Finding the right formation energy among crystals that contain cadmium

Here we search 14 crystals that contain cadmium for a formation energy of -1.403 eV/atom. The tolerance is 0.030 eV/atom. We calculate one candidate after the other with PBE in GPAW. We do not need to calculate the mean atomic mass. It is known for all candidates:

| candidate | structure | mean atomic mass (u) |
|---|---|---|
| ZnCd3S4 | Amm2 | 66 |
| Zn2Cd2Se3S | Pm | 78 |
| Zn2CdHgTe4 | P-42m | 119 |
| InCd2SbS4Br2 | Cm | 75 |
| Cd4Te3Se | P6_3mc | 114 |
| CdGeTeSe | R3m | 98 |
| Cd8Te3Se2S3 | Pm | 96 |
| Cs2Y2Cd2Te5Se | Amm2 | 115 |
| Cd4SiSnO8 | F-43m | 52 |
| CdPbS2 | R3m | 96 |
| CdPbS2 | P4/mmm | 96 |
| CdPbTeSe | Pmm2 | 132 |
| Zn2CdSe3 | P3m1 | 80 |
| ZnBe5Cd3Hg3S12 | P31m | 60 |

Earlier results for crystals that contain cadmium show that those with a higher mean atomic mass mostly have a higher formation energy. We use this to guide the choice. The first candidate is Cd4Te3Se. Its formation energy comes out as -0.495 eV/atom. The result is too high. We move to a lower mean atomic mass and take ZnBe5Cd3Hg3S12 (60 u). It gives -0.589 eV/atom. That is too high. So next we pick a crystal with a lower mean atomic mass: Cd4SiSnO8, at 52 u. It gives -1.419 eV/atom. It meets the target within the tolerance. We have found our crystal.